# Finding a target band gap among crystals of two elements

Which of 11 crystals of two elements has a band gap of 11.311 eV, within 0.200 eV? The band gap is calculated with GLLB-SC in GPAW, one candidate at a time. Before the calculations, each structure was relaxed with HSE06+D3.

Already known for every candidate is its mean atomic mass, given here.

<table>
<tr><th>candidate</th><th>structure</th><th>mean atomic mass (u)</th></tr>
<tr><td>CO2</td><td>P4_2/mnm</td><td>14.67</td></tr>
<tr><td>Se2C</td><td>Pnma</td><td>56.65</td></tr>
<tr><td>HfSe2</td><td>CdI2 type</td><td>112.14</td></tr>
<tr><td>SnS2</td><td>CdI2 type</td><td>60.94</td></tr>
<tr><td>GaSe</td><td>R3m</td><td>74.35</td></tr>
<tr><td>CS2</td><td>Cmce</td><td>25.38</td></tr>
<tr><td>GeI3</td><td>R-3</td><td>113.33</td></tr>
<tr><td>ZrSe2</td><td>CdI2 type</td><td>83.06</td></tr>
<tr><td>GeCl3</td><td>R-3</td><td>44.75</td></tr>
<tr><td>AsCl3</td><td>R-3</td><td>45.32</td></tr>
<tr><td>SiS2</td><td>CdI2 type</td><td>30.74</td></tr>
</table>

Guiding the choice is a trend from earlier results for crystals of two elements: those with a higher mean atomic mass mostly have a smaller band gap. For CS2, the first candidate, the band gap is 5.178 eV. With the value too low, CO2 is tried next for its lower mean atomic mass of 14.67 u. Result: 11.313 eV. With a result matching 11.311 eV, this crystal is the one looked for. It took two runs.